Looking through crystals of space group P3m1 that contain carbon for a given lattice parameter a

The goal is a lattice parameter a of 3.270 Å, with a tolerance of 0.020 Å, among 12 crystals of space group P3m1 that contain carbon. We work through them one by one with r2SCAN+rVV10 calculations in VASP. Here's the mean atomic mass of each candidate, known before we start.

```
candidate    mean atomic mass (u)
Si7GeC8                     22.83
ZrHf2C2N                    81.04
Si2GeC3                     27.47
Ta2W3CN4                    98.15
ZrHf3Al2C2                  88.09
TaPbC2                     103.04
Sn3C                        92.04
HfTiNb2C2N2                 58.03
TaSi3Ge2C2                  54.31
Ge2Sn3Pb3C4                 97.59
Ta2Si4GeC5                  50.58
HfSi3Ge2C2                  54.00
```

For crystals of space group P3m1 that contain carbon, the mean atomic mass and the lattice parameter a have mostly risen together in earlier results: a higher mean atomic mass, a larger lattice parameter a. That tells us where to look next. So we try Sn3C first, and the lattice parameter a is 3.439 Å. We're over the target, so the next candidate should have a lower mean atomic mass. ZrHf2C2N has 81.04 u, and it comes out at 3.265 Å. Since the result is within the tolerance of the target value, this is the crystal we wanted.